### Finding the pressure that gives In2SeS (P6_3mc) the wanted mean nearest-neighbour distance

The aim is to locate the pressure for which In2SeS (P6_3mc) has a mean nearest-neighbour distance of 2.567 Å, accurate to 0.004 Å, and VASP calculations at the PBE+D3(BJ) level serve this purpose. Only the settings 0, 1, 2 and 4 GPa are accessible to the calculations, which restricts the comparison to these points.

Starting at 2 GPa, one obtains 2.575 Å.

The result so far was too high, and since pressure usually brings the atoms closer together, the next run used 4 GPa, which gave 2.557 Å. The target of 2.567 Å falls between the results for 2 GPa and 4 GPa, two neighbouring settings, and since neither is within the tolerance, the search concluded without a match. The closest result is that of 2 GPa, at 2.575 Å, while a straight line between the two points meets the target at about 2.9 GPa.